Here we search for the pressure that gives Ni2Ge (P6_3/mmc) a mean nearest-neighbour distance of 2.3726 Å, with a tolerance of 0.0040 Å, by running PET-OMat-S calculations in UPET. Runs are available at 0, 5, 10, 15 and 20 GPa and at no other settings.

A first calculation at 20 GPa yields 2.3220 Å. It helps to recall that pressure usually brings the atoms closer together. With the value too low, this points us toward 10 GPa, which gives 2.3539 Å. The straight line through our last two points crosses the target near 4.1 GPa. Running at 5 GPa, the closest setting, gives 2.3728 Å. This lies within the tolerance, so we are done.

For reference, here are all the runs from this section, in the order they were carried out.

| pressure (GPa) | mean nearest-neighbour distance (Å) |
|---|---|
| 20 | 2.3220 |
| 10 | 2.3539 |
| 5 | 2.3728 |